The aim is the biaxial strain in the (001) plane that brings the volume per atom of SrY2CoO5 (Immm) to 13.84 Å³, within 0.05 Å³. Calculations with PET-OMat-S in UPET 0.3.1 answer this. Computations were restricted to -2.4, -1.2, 0, +1.2 and +2.4 %.

The first run, at 0 %, gives 13.59 Å³.

The result is too low. It is known that stretching a crystal usually gives it more volume, which points to +1.2 %. The run at +1.2 % gives 13.83 Å³.

The result matches the target of 13.84 Å³ within tolerance, and no further runs are needed.